# A worked search: the volume per atom of crystals of space group P-3m1

In this example we had 10 crystals of space group P-3m1 and wanted to find one with a volume per atom of 9.745 Å³, within 0.800 Å³. We calculated the volume per atom with vdW-DF-C09 in SIESTA, one candidate at a time.

Before starting, we collected the known mean atomic mass of each candidate in a table.

```
candidate	mean atomic mass (u)
LaAl2Ge2	67.6
Sc2GeSb2S7	52.5
Cs3SnPb2Br9	110.1
Sc2GeSb2Se7	79.9
W3Mo5N8	71.5
ScGaCu2O4	38.2
FeNi2O3	36.9
SrAl2Si2	39.6
NiAuBi2	168.4
Sc2GeSb2Te7	108.3
```

We used a trend seen in earlier results for crystals of space group P-3m1: those with a higher mean atomic mass mostly had a larger volume per atom. This guided which candidate we picked.

We began with LaAl2Ge2 and obtained a volume per atom of 22.390 Å³. The last value was too high, so we looked for a lower mean atomic mass. With 36.9 u, FeNi2O3 fit, and it gave 9.072 Å³. This crystal met the target of 9.745 Å³ within the tolerance, so we stopped.